Our aim is to tune the pressure until the mean nearest-neighbour distance of Mg6Sb3As (R-3m) equals 2.712 Å within 0.004 Å, with every step computed using PBEsol in VASP. Runs can be made at 0, 1, 2, 3 and 4 GPa, but not at values in between or beyond these.

We begin at 0 GPa, where the calculation yields 2.732 Å. The result up to this point is too high. It is known that pressure usually brings the atoms closer together, so the setting has to be shifted accordingly, and with 1 GPa the calculation gives 2.711 Å. At 1 GPa we obtain 2.711 Å, close enough to 2.712 Å, so the search is complete after two runs. An interpolation between the runs places the setting for exactly 2.712 Å at about 0.95 GPa.